Using VASP with HSE06, candidates from 8 films with (100) faces that contain tellurium are calculated one by one until the ionisation energy matches 4.999 eV within 0.030 eV. Structures were not relaxed with the method used here but earlier, with PBEsol.

Before starting, look at the band gap of the candidates, which earlier calculations provide:

| candidate | crystal structure | film | band gap (eV) |
|---|---|---|---|
| SnPb2TeSe2(100) | Imm2 | 8.7 Å | 1.1 |
| Zn5TeSeS3(100) | Imm2 | 5.9 Å | 2.2 |
| LiSbTe2(100) | P-42_1m | 7.3 Å | 1.3 |
| Hg5TeSe4(100) | I-4m2 | 8.8 Å | 1.2 |
| TaBiTe4(100) | Pmn2_1 | 7.7 Å | 1.0 |
| Zn3Hg3Te2Se4(100) | – | 11 Å, Te at the surface | 1.2 |
| Ge2Sb2Te5(100) | P-1 | 10.2 Å | 0.4 |
| MgZnHg3Te5(100) | Imm2 | 9.1 Å | 1.7 |

For films with (100) faces that contain tellurium, the band gap and the ionisation energy mostly rise together in earlier results, with a larger band gap going with a higher ionisation energy. The choice below follows this.

The first candidate is MgZnHg3Te5(100), with an ionisation energy of 5.554 eV. Since the result is too high, we pick a crystal with a smaller band gap, namely TaBiTe4(100) (1.0 eV), and get 5.155 eV. With the value above the target, Ge2Sb2Te5(100) is chosen for its smaller band gap of 0.4 eV. It yields 4.753 eV. After three runs, the search stops without a match. The results so far and the rule behind the search say that the wanted crystal should have a band gap between 0.4 eV and 1.0 eV. None of the untried candidates falls in that range. The closest result was that of TaBiTe4(100), with 5.155 eV.